We determine the strain along [001] under uniaxial stress at which the net spin moment per atom of MnFeCo5Pt (Pmmm) reaches 1.443 μB within 0.007 μB, using BLYP calculations in VASP. Crystal structures were relaxed beforehand with PBEsol. Calculations are available only at the following settings: -3.6, -2.4, -1.2 and 0 %.

The search starts at -3.6 %, giving 1.392 μB. An extreme setting was tried first. Its result was too low, which leaves only the settings on one side of it. Of these, -2.4 % is run next and gives 1.440 μB. The target of 1.443 μB is thus reached within tolerance after two runs.